For Al2RhIr (P4/mmm), a density of states near the Fermi level of 0.454 states/eV per atom is targeted, with a tolerance of 0.010 states/eV per atom. The thickness of a film with (110) faces is varied, and each setting is calculated with r2SCAN in VASP. The available runs cover the settings 4.2, 6.3, 8.4 and 10.5 Å. No other setting can be run.

The first run, at 8.4 Å, gives 0.405 states/eV per atom. The value falls short of the target. A second setting, 4.2 Å, is tried to see how the result responds. It gives 0.597 states/eV per atom. The target falls between the values obtained at 4.2 Å and 8.4 Å. A run at 6.3 Å, which lies in between, gives 0.447 states/eV per atom. The target was 0.454 states/eV per atom, and this result lies within the tolerance. The search therefore ends.